Choosing the share of C replaced by Ge that gives C (diamond) a target mean nearest-neighbour distance

The mean nearest-neighbour distance of C (diamond) is to be brought to 1.719 Å, within 0.050 Å, by choosing the share of C replaced by Ge. Calculations use PBEsol in VASP 6.6.1. Only the settings 0, 25, 62.5, 87.5 and 100 % are available for calculation.

The first run, at 0 %, gives 1.539 Å. At the starting setting, which lies at one end of the range, the value came out too low. All remaining candidates lie on one side of this setting. Of these, 62.5 % was run next. Its result is 2.092 Å. A linear estimate from the last two runs places the target near 20 %. The run at 25 %, the nearest available setting, gives 1.720 Å. The deviation from 1.719 Å is within the tolerance. In total, the search took three runs.

The table below summarizes the runs described above in their original sequence.

```
share replaced (%)  mean nearest-neighbour distance (Å)
0                                                 1.539
62.5                                              2.092
25                                                1.720
```